**Search over share of In replaced by Al for a chosen mean nearest-neighbour distance of GaIn5Te3Se3 (single layer)**

The target is a mean nearest-neighbour distance of 2.5271 Å for GaIn5Te3Se3 (single layer), with a tolerance of 0.0040 Å. The setting varied is the share of In replaced by Al. Each run uses r2SCAN in GPAW. Calculations are available only at 0, 20, 60, 80 and 100 %.

The search starts at 80 %. The result is 2.5157 Å. This is below the target. A second point is needed to see the trend. At 20 % the value is 2.5900 Å. The target lies between the results at 20 % and 80 %. The next run is at 60 %, between the two. It gives 2.5261 Å. This value is close enough to the target. The search is complete. By interpolation, the setting for exactly 2.5271 Å is about 59.4 %.

The following table repeats the runs from the text. Their order matches the order in which they were made.

```
share replaced (%)	mean nearest-neighbour distance (Å)
80	2.5157
20	2.5900
60	2.5261
```